At which pressure does the lattice parameter c of Ti3NiSi4 (Pm) reach 6.030 Å, within 0.020 Å? Calculations with PET-OMat-S in UPET answer this. The choice of setting is restricted to 0, 2.5, 5 and 7.5 GPa.

The search begins at 0 GPa, giving 6.155 Å. The value so far is too high. Since pressure usually shortens the lattice parameters, the next setting is 2.5 GPa, which gives 6.038 Å. This meets the target within the tolerance, and no further runs are needed.